Finding the share of Hf replaced by Sn that gives Hf3GeO8 (P-4m2) its target formation energy

This memo tracks a search: for Hf3GeO8 (P-4m2), what share of Hf replaced by Sn brings the formation energy to -1.9592 eV/atom within 0.0800 eV/atom? Each run uses MACE-MPA-0 in MACE 0.3.16. The choice is restricted to the settings we can actually run, which are 0, 33.3, 66.7 and 100 %.

We start at 100 % and get -1.4318 eV/atom. Too high at the very first setting, which was already at the edge of the range. So the search can only continue on one side, and 33.3 % is the next stop. It returns -2.5337 eV/atom.

From the last two runs, a linear estimate lands at about 68 %. The closest setting we can use is 66.7 %. Result: -1.9762 eV/atom. That is inside the tolerance, so the search stops here after three runs.

To keep things easy to follow, all runs so far are collected below in the order they were done.

```
share replaced (%)  formation energy (eV/atom)
100                                    -1.4318
33.3                                   -2.5337
66.7                                   -1.9762
```